### Finding a crystal of the right Fermi velocity among crystals of the CsCl type

Which of the 9 crystals of the CsCl type has a Fermi velocity of 5.34 ×10⁵ m/s, within 0.40 ×10⁵ m/s? We calculate the Fermi velocity of one candidate after another with r2SCAN+rVV10 in VASP. The geometries were taken from an earlier relaxation with r2SCAN, a method different from the one used here. For each candidate, the mean atomic mass is known in advance, as the following table shows.

| candidate | mean atomic mass (u) |
|---|---|
| AlRu | 64.0 |
| ScAg | 76.4 |
| FeSi | 42.0 |
| WMo | 139.9 |
| TiMo | 71.9 |
| CdAu | 154.7 |
| SiSn | 73.4 |
| TiRu | 74.5 |
| TiFe | 51.9 |

Since earlier results for crystals of the CsCl type show that a higher mean atomic mass mostly comes with a higher Fermi velocity, we choose the next candidate with this in mind. We start with SiSn and obtain a Fermi velocity of 14.76 ×10⁵ m/s. The result is too high, so we pick FeSi, which has a lower mean atomic mass of 42.0 u. Its calculation gives 1.71 ×10⁵ m/s. The linear estimate from the last two results is a mean atomic mass of roughly 50.7 u. Among those left, TiFe, at 51.9 u, is nearest, and its calculation gives 5.31 ×10⁵ m/s. This crystal satisfies the target of 5.34 ×10⁵ m/s, which ends the search.